# Matching a wanted formation energy within crystals that contain aluminium

The question is which of 15 crystals that contain aluminium has a formation energy of -0.683 eV/atom, within 0.090 eV/atom. I calculated the formation energy one candidate at a time with vdW-DF-C09 in SIESTA 5.4.2.

The table below lists the mean nearest-neighbour distance of every candidate, as known from earlier calculations.

\begin{tabular}{lrr}
\hline
candidate & structure & mean nearest-neighbour distance (Å) \\
\hline
Al3S4 & Fd-3m & 2.3496 \\
Ba3Al2Sn2 & Immm & 3.0675 \\
Al2Ga2In4Sb3As5 & Cm & 2.5676 \\
AlN & wurtzite & 1.9000 \\
YAl3PN3 & Cm & 1.9901 \\
TiAlCu6 & Pmm2 & 2.5224 \\
AlGaIn2O6 & P-6m2 & 1.9777 \\
LaLuAl2O6 & R3 & 1.9811 \\
Al2InP2N & P3m1 & 2.2652 \\
AlGa5N6 & Cm & 1.9395 \\
Al4Cu2AsPSe4 & C222 & 2.4087 \\
Al4Ni3Os & Im-3m & 2.5280 \\
YAl3P4 & Cm & 2.4218 \\
Al2GaInO6 & Cm & 1.8674 \\
TiAlRu6 & Pmm2 & 2.6051 \\
\hline
\end{tabular}

In earlier results for crystals that contain aluminium, the ones with a larger mean nearest-neighbour distance mostly had a higher formation energy, which is what I used here.

I started with Al2GaInO6, which gives -2.490 eV/atom. That is too low. The next candidate has a larger mean nearest-neighbour distance. It is TiAlCu6, at 2.5224 Å, and it gives -0.127 eV/atom. A straight line through the last two results puts the target at a mean nearest-neighbour distance of about 2.3683 Å. Of the candidates left, Al3S4 comes nearest with 2.3496 Å, and it gives -1.177 eV/atom. A linear estimate from the last two results gives a mean nearest-neighbour distance of roughly 2.4309 Å, so I went with YAl3P4 (2.4218 Å), the closest left, and got -0.615 eV/atom. That matches -0.683 eV/atom, so this is the crystal I was after, found in four runs.